Target mean nearest-neighbour distance for CdTe (wurtzite): scan of shear strain between [11-20] and [1-100]

The mean nearest-neighbour distance of CdTe (wurtzite) is to reach 2.8623 Å within 0.0005 Å. The shear strain between [11-20] and [1-100] needed is found by calculations with PET-OMat-S in UPET. Of all settings, only 0, +1.5, +3 and +4.5 % can be used for runs.

At 0 %: 2.8688 Å. The first run used the extreme setting, and its value was too high, so only settings on one side remain. Next is +1.5 %, giving 2.8656 Å. The last two runs, joined by a straight line, put the target near +3.0 %. At +3 %, the closest setting available: 2.8625 Å. That matches 2.8623 Å within tolerance, and the search stops here, after three runs.

Each run above, listed in sequence:

| strain (%) | mean nearest-neighbour distance (Å) |
|---|---|
| 0 | 2.8688 |
| 1.5 | 2.8656 |
| 3 | 2.8625 |